**Density among crystals that contain tin**

Goal: find, among 11 crystals that contain tin, a crystal whose density is within 0.1 g/cm³ of 8.7 g/cm³. The density of each candidate is calculated separately with r2SCAN in VASP 6.6.1.

The mean atomic mass of each candidate is known in advance:

```
candidate,structure,mean atomic mass (u)
Ni3Sn4,C2/m,93.0
SiSn,R3m,73.4
Sr3Zr2SnO9,P4/mmm,47.2
MgGe2SnSb4,Cm,96.9
SrTi2SnO6,P4mm,39.8
InCuSnO4,Imma,51.6
ZnCdSnO3,Pmm2,57.4
CdSn2Pb2Te5,P4mm,140.2
InAg3Au3Sn,P3m1,143.5
Mg2GeSnO6,R3,33.6
Cu2HgSnS4,I-42m,71.8
```

Earlier results for crystals that contain tin show that those with a higher mean atomic mass mostly have a higher density. This guides the choice of candidates. The first candidate is Mg2GeSnO6, with a density of 5.4 g/cm³. Since the value is below the target, the next candidate has a higher mean atomic mass: Ni3Sn4 at 93.0 u, giving 8.7 g/cm³. This is the crystal the search was looking for.